Worked solution: matching the mean nearest-neighbour distance of Fe (bcc) by choice of biaxial strain in the (001) plane

The task is to find the biaxial strain in the (001) plane that brings the mean nearest-neighbour distance of Fe (bcc) to 2.4890 Å within 0.0010 Å. I use PBE in GPAW 26.7.0 for each run. Runs are only possible at 0, +1, +2 and +3 %.

I start at 0 %, which gives 2.4619 Å. With the value too low, I use the fact that stretching a crystal usually moves its atoms apart and pick +2 % next. This gives 2.4784 Å. A straight line through the last two runs reaches the target at about +3.3 %. The nearest available setting is +3 %, which gives 2.4884 Å. I am now within the tolerance of the target and stop after three runs.